NaCl (rock salt): pressure required for a given elastic constant C11

This report covers a search for the pressure that gives NaCl (rock salt) an elastic constant C11 of 117.81 GPa within 3.00 GPa, based on PBEsol calculations in VASP. The search is confined to 0, 2, 4 and 6 GPa, since runs are possible at these settings only.

Run 1 at 4 GPa: 98.35 GPa.

This is too low, and the direction is not yet known. A second run at 6 GPa gives 117.36 GPa. This agrees with the target within tolerance, which ends the search.